The lattice parameter a of CdTe (zinc blende) should come to 6.41 Å, within 0.02 Å. The question is which share of Cd replaced by Zn achieves this. Runs with PET-OMat-S+D3(BJ) in UPET are used to find out. Only 0, 25, 50, 75 and 100 % can be used. Other settings are not available for runs.

The first run is at 75 %. It gives 6.20 Å. That is too low. The direction is not yet known. A second run goes at 50 %. It gives 6.30 Å. The last two runs define a straight line. It meets the target near 22 %. The run is made at 25 %, the nearest setting, and gives 6.41 Å. This lies within the tolerance. The search took three runs.